Which of the 11 crystals of space group R3m has a Debye temperature of 279.2 K, give or take 10.0 K? I checked one candidate at a time with PET-OMat-S calculations in UPET.

Earlier calculations already give the volume per atom of every candidate, listed below.

```
candidate	volume per atom (Å³)
InBPN	14.11
VInC2	14.11
Y5Ga2N7	16.58
Hf6TaC4N3	12.03
NaLiMgMn3O8	10.98
VGaGeC	15.68
Zn7Te5Se2	27.86
Cd6HgTe7	36.47
CdZnS2	23.10
GaIn2AuSb4	33.13
LuYZn17	15.99
```

Earlier results for crystals of space group R3m show that those with a larger volume per atom mostly have a lower Debye temperature, so I used that to guide the choice.

1. NaLiMgMn3O8 came first and gave 547.6 K.
2. Since the result was too high, I moved to a crystal with a larger volume per atom, Zn7Te5Se2 (27.86 Å³), and got 219.8 K.
3. A straight line through the last two results puts the target at a volume per atom of about 24.80 Å³. Of the candidates left, CdZnS2 comes nearest (23.10 Å³), and it gave 274.5 K.

Since this is within the tolerance, this crystal is the answer, found after three runs.